## Pressure as a handle on the volume per atom of ScAlO3 (R3c)

Which pressure gives ScAlO3 (R3c) a volume per atom of 10.011 Å³, within 0.020 Å³? Calculations with MACE-MPA-0 in MACE will tell us. Our options for the calculation are 0, 2, 4 and 6 GPa. Any answer has to be one of these.

Starting with 2 GPa, the result is 9.907 Å³.

With the value too low, and given that pressure lowers the volume per atom, the next setting to try is 0 GPa. It gives 10.020 Å³.

So we are within the tolerance of the target and can stop here.